**The pressure at which Zn2TeSe (P-4m2) reaches a target minimum direct gap**

For Zn2TeSe (P-4m2), we search for the pressure that gives a minimum direct gap of 1.114 eV within 0.010 eV. The calculations use PBEsol in VASP 6.6.1. Calculations are possible at 0, 2, 4 and 6 GPa and at no intermediate or further settings.

At 0 GPa, the first run yields 0.910 eV. A first result below the target at the outermost setting leaves only one direction open. The search therefore turns to 4 GPa and finds 1.065 eV. A straight line through the two latest results crosses the target near 5.3 GPa. We therefore calculate at 6 GPa, the nearest setting, and get 1.116 eV. This lies within the tolerance of the target, so the search ends.